This entry determines, by PBE calculations in VASP, the biaxial strain in the (0001) plane at which MgZnSe2 (P3m1) attains a mean nearest-neighbour distance of 2.5293 Å within 0.0010 Å. Calculations can be done at 0, +0.8, +1.6 and +2.4 % and at no other settings.

Beginning with +0.8 %, I get 2.5196 Å. With the value too low at this point, I use the fact that stretching a crystal usually moves its atoms apart. Accordingly I run +2.4 % next, which gives 2.5322 Å. The results at +0.8 % and +2.4 % fall on either side of the target. A run at +1.6 %, in between, gives 2.5259 Å. I end the search without a match. Between +1.6 % and +2.4 %, two neighbouring settings, the result passes 2.5293 Å, yet both fall outside the tolerance. Of the two, +2.4 % comes closest with 2.5322 Å. Interpolating linearly, I place the target at about +2.03 %.